Goal: a volume per atom of 25.796 Å³, within 0.700 Å³, among 13 crystals of three elements. One candidate per run, calculated with PET-OMat-S+D3(BJ) in UPET.

The mean atomic mass of each candidate is already known:

| candidate | structure | mean atomic mass (u) |
|---|---|---|
| WSeS | R3m | 98 |
| Al3As2P | P6_3mc | 44 |
| Ga5InSb6 | P3m1 | 99 |
| InAgCl4 | R-3m | 61 |
| NaNbS3 | R3m | 42 |
| ZrSO | P2_13 | 46 |
| Cd2AsI | R3m | 107 |
| Ga5AsP4 | Imm2 | 55 |
| Zn4Te3S | Cm | 85 |
| ZnPbTe2 | P-6m2 | 132 |
| ZrRuN2 | R-3m | 55 |
| GaInAs2 | P3m1 | 84 |
| GaInS2 | P-6m2 | 62 |

Among crystals of three elements, earlier results show that a higher mean atomic mass mostly goes with a larger volume per atom. This guides the choice of candidates. Starting with NaNbS3, the result is 22.790 Å³. Since the value is too low, the next candidate is Ga5AsP4, whose mean atomic mass is higher (55 u). Result: 20.686 Å³. The result for Ga5AsP4 moved away from the target, against the rule of thumb, so mean atomic mass is not all that counts. The search continues. To raise the result, GaInAs2 is tried, with a higher mean atomic mass of 84 u. It gives 25.777 Å³. This crystal is the match, found after three runs.